# The pressure that gives Si5C7 (Amm2) a chosen lattice parameter a

The task is to find a pressure for Si5C7 (Amm2). At that pressure, the lattice parameter a should be 6.3497 Å, within 0.0100 Å. Calculations with rev-vdW-DF2 in VASP answer this. The settings at which a calculation may be performed are restricted to 0, 0.5, 1 and 1.5 GPa.

Start at 0 GPa. The result is 6.5406 Å.

So far the result was too high. It is known that pressure usually shortens the lattice parameters. That pointed to 1 GPa as the next setting. The run gave 6.3491 Å.

This is within the tolerance. The search ends here.

An interpolation between the runs gives a setting of about 0.997 GPa for exactly 6.3497 Å.